We want a crystal with a band gap of 2.30 eV, within 0.20 eV, from a list of 11 crystals of three elements. Method: HSE06, program: VASP 6.6.1, one candidate per run. The structures used here were relaxed with r2SCAN first. The candidates with their known mean atomic mass:

| candidate | structure | mean atomic mass (u) |
|---|---|---|
| Ga4SbAs3 | R3m | 78.18 |
| NaTaN2 | R-3m | 57.99 |
| TiPtSi | half-Heusler | 90.34 |
| NbRhSi | half-Heusler | 74.63 |
| Zr3GeO8 | Amm2 | 39.52 |
| Ta3NbO10 | P1 | 56.84 |
| TiCu2Se3 | Imm2 | 68.65 |
| TaV3O10 | P1 | 35.27 |
| In5Sb2As3 | C2 | 104.24 |
| TiSiS4 | I4_1/amd | 34.03 |
| CaSiN2 | I-42d | 24.04 |

In earlier results for crystals of three elements, those with a higher mean atomic mass mostly showed a smaller band gap. So we lean on the mean atomic mass when choosing. First candidate: Zr3GeO8, with a band gap of 4.36 eV. Too high, so we chose TiCu2Se3, with a higher mean atomic mass of 68.65 u. It gives 1.24 eV. Going by a linear estimate, the target sits at a mean atomic mass of about 58.75 u. We ran NaTaN2 (57.99 u), the closest left, and got 2.20 eV. This is the crystal we were looking for, found after three runs.